# Searching among crystals that contain arsenic for a crystal with a chosen bulk modulus

Which of 9 crystals that contain arsenic has a bulk modulus of 77 GPa, to within 2 GPa? The bulk modulus is calculated for one candidate after another with MACE-MPA-0+D3(BJ) in MACE 0.3.16.

Earlier calculations already provide volume per atom for all candidates, summarised in this table.

```
candidate           volume per atom (Å³)
Ga2In2Sb3As (Cm)                   30.17
GaInAs2 (P-4m2)                    25.85
AlGa2SbAs2 (Imm2)                  24.66
GaIn3As2P2 (Amm2)                  25.80
BAs (zinc blende)                  13.58
Al2Ga2SbAs3 (Cmm2)                 24.13
Ga4AsP3 (Amm2)                     20.86
Al3Ga2InAs2P4 (P1)                 21.87
As2Te3 (C2/m)                      28.23
```

Guiding the choice is a rule from earlier results for crystals that contain arsenic: as volume per atom rises, bulk modulus mostly falls.

Starting with As2Te3, the calculation gives 26 GPa. The value lies below the target. A candidate with a smaller volume per atom is needed. Al3Ga2InAs2P4, at 21.87 Å³, gives 88 GPa. Next, Al2Ga2SbAs3 is chosen, since its volume per atom of 24.13 Å³ lies nearest to the 23.00 Å³ given by a straight line through the last two results. It gives 71 GPa. After three runs, the search has not found the wanted crystal. The results so far, together with the rule that guided the search, place its volume per atom between 21.87 Å³ and 24.13 Å³, yet none of the untried candidates falls in that range. The closest result came from Al2Ga2SbAs3, with 71 GPa.